**A target lattice parameter a for Re3B (Cmcm): search over the pressure**

The lattice parameter a of Re3B (Cmcm) is to be brought to 2.8813 Å, within 0.0010 Å. The required pressure is found by runs with PBE, done in the unnamed plane-wave code. Calculations can be carried out at 0, 3, 6 and 9 GPa, and at no other settings.

The first run is made at 0 GPa. It gives 2.9025 Å.

6 GPa is chosen next. The reason is that the current value is too high and pressure usually shortens the lattice parameters. The run at 6 GPa gives 2.8879 Å.

The target is placed at about 8.7 GPa by a straight line through the last two runs. The run at 9 GPa, the nearest setting, gives 2.8809 Å.

This is within the tolerance, and the search ends.

The table below lists each run from the text above. The order is that in which the runs were made.

```
pressure (GPa),a (Å)
0,2.9025
6,2.8879
9,2.8809
```